Searching crystals of space group P1 for a target density

Which of 12 crystals of space group P1 has a density of 5.71 g/cm³, within 0.09 g/cm³? The density is calculated for one candidate at a time. The calculations use PBE+D3(BJ) in GPAW 26.7.0. Each candidate comes with a known mean atomic mass. The values are listed here.

```
candidate	mean atomic mass (u)
SnSeS	76.58
Zr2Br3Cl5	59.94
Mo3Se2S4	63.78
TeSe5	87.08
Se8S	73.76
SbI3Cl3F5	58.65
ZrBr3Cl	73.28
As5P3O12	32.98
NbWMoS6	62.78
ZrSn3Se3S5	70.38
ZrHfBr3Cl5	68.67
ZnCdAsPS6	47.60
```

For crystals of space group P1, earlier results link two properties. When the mean atomic mass is higher, the density is mostly higher. The search follows this trend.

1. The first candidate is Se8S. Its density comes out at 5.09 g/cm³.
2. The value is too low. The next crystal, TeSe5, has a higher mean atomic mass: 87.08 u. It gives 5.72 g/cm³.

This is the crystal we were looking for.